# A search over the pressure for a desired lattice parameter b in NiWSi (Amm2)

The question considered here is which pressure brings the lattice parameter b of NiWSi (Amm2) to 4.761 Å, to within 0.004 Å. It is answered by calculations in VASP 6.6.1 with PBEsol. Runs were possible at 0, 3, 6 and 12 GPa only, and the discussion below is confined to these settings.

The first calculation, at 0 GPa, gives 4.798 Å. At 6 GPa, the calculation gives 4.761 Å. This setting was selected because the preceding value was too high and because pressure usually shortens the lattice parameters. As this value is within the tolerance of the target, the search is concluded, having required two runs in total.